I sought, among 11 crystals of space group Cc, a crystal with a minimum direct gap of 3.907 eV within 0.100 eV. The minimum direct gap was computed with LDA in SIESTA 5.4.2, one candidate at a time. The atomic positions and cell shapes are those obtained by an earlier relaxation with PBEsol. For each candidate the mean atomic mass is already known. It is listed in the following table.

```
candidate  mean atomic mass (u)
Ge2SiN4                   32.77
YSbSe3                    89.52
InSbSe3                   94.70
HfGe2N4                   54.25
Ga2Se3                    75.27
GaSbSe3                   85.68
BiSbSe3                  113.53
SiGeN2O                   28.95
ScSbSe3                   80.73
SiO2                      20.03
TiSiN2O                   23.99
```

Earlier results for crystals of space group Cc show that those with a higher mean atomic mass mostly have a smaller minimum direct gap. I use this to guide the choice of the next candidate.

For BiSbSe3, the first candidate, I obtain 0.562 eV.

This is too low, so I turned to a crystal with a lower mean atomic mass: HfGe2N4, whose mean atomic mass is 54.25 u. It gives 1.506 eV.

Since the value falls short of the target, the next candidate should have a lower mean atomic mass. I chose SiO2 (20.03 u) and obtained 5.755 eV.

A linear estimate from the last two results places the target near a mean atomic mass of 34.91 u. The closest remaining candidate is Ge2SiN4 (32.77 u), which gives 2.732 eV.

On a linear estimate, the target corresponds to a mean atomic mass of about 27.82 u. Among the candidates not yet tried, SiGeN2O is closest with 28.95 u. Its result is 3.889 eV.

This is the crystal I was looking for, so the search ends here, after five runs.